This entry records a search for the share of Si replaced by Ge that brings the volume per atom of Mg2Si (antifluorite) to 21.16 Å³, with a tolerance of 0.02 Å³. Each run uses PBEsol in VASP 6.6.1. Runs can be carried out at 0, 25, 50, 75 and 100 %, and nowhere in between.

Starting at 100 %, the result is 21.42 Å³. A value above the target from the first run, taken at an end of the range, leaves only one direction open. Next in that direction is 75 %, with a result of 21.33 Å³. A straight line through the last two runs reaches the target at about 28 %. The nearest available setting is 25 %, which gives 21.16 Å³. This lies within the tolerance, so the search ends here.

For reference, the runs are summarised here in the sequence in which they were made.

```
share replaced (%)  volume per atom (Å³)
100                                21.42
75                                 21.33
25                                 21.16
```